# Which of the crystals that contain beryllium meets a set elastic constant C11

This search looked for an elastic constant C11 of 174.3 GPa, within 6.0 GPa, among 15 crystals that contain beryllium. The elastic constant C11 was computed candidate by candidate with PET-OMAD-S in UPET.

For reference, the candidates' mean nearest-neighbour distances from earlier calculations were as follows.

<table>
<tr><th>candidate</th><th>structure</th><th>mean nearest-neighbour distance (Å)</th></tr>
<tr><td>BeRh</td><td>CsCl type</td><td>2.3829</td></tr>
<tr><td>BeAu</td><td>CsCl type</td><td>2.5367</td></tr>
<tr><td>Be2Cd2HgTe5</td><td>R3m</td><td>2.6082</td></tr>
<tr><td>Be5SeS4</td><td>I-4m2</td><td>2.1127</td></tr>
<tr><td>Zn3Be3Se5S</td><td>P3m1</td><td>2.2786</td></tr>
<tr><td>BeCd3TeSe3</td><td>P3m1</td><td>2.5030</td></tr>
<tr><td>BeTe</td><td>wurtzite</td><td>2.4291</td></tr>
<tr><td>BeH2</td><td>rutile</td><td>1.5676</td></tr>
<tr><td>Mg2BeHg2Te5</td><td>R3m</td><td>2.6912</td></tr>
<tr><td>LiBe2CdGe</td><td>P4/nmm</td><td>2.5073</td></tr>
<tr><td>LiBe2GeSn</td><td>P4/nmm</td><td>2.5143</td></tr>
<tr><td>BeHgS2</td><td>R3m</td><td>2.1892</td></tr>
<tr><td>BeCu</td><td>CsCl type</td><td>2.3080</td></tr>
<tr><td>ZrBe5</td><td>P6/mmm</td><td>2.2398</td></tr>
<tr><td>MgBeSe2</td><td>P3m1</td><td>2.3112</td></tr>
</table>

Earlier results for crystals that contain beryllium showed that those with a larger mean nearest-neighbour distance mostly had a lower elastic constant C11. This trend guided the choice of candidates.

1. Candidate 1, BeHgS2, gave an elastic constant C11 of 96.9 GPa.
2. Since the value fell short of the target, Be5SeS4 was chosen for its smaller mean nearest-neighbour distance of 2.1127 Å. Its result was 179.8 GPa.

With this result inside the tolerance, the crystal was identified and no further candidates were examined. The search used two runs.